The aim here is to find the number of layers at which MoS2 (P6_3/mmc) has a band gap of 1.77 eV, within 0.04 eV. The calculations use PBE in PySCF. These calculations start from structures that were relaxed with PBE+D3(BJ) beforehand. The available runs cover 1, 2, 3 and 4 layers, and nothing in between or beyond.

The search begins at 3 layers, with a result of 1.02 eV. This is too low. A single run can't tell us which way to move, so the next run is at 2 layers, giving 1.22 eV. That moved toward the target but fell short, so we continue to 1 layer and get 1.79 eV. It is within the tolerance, so the search is done after three runs.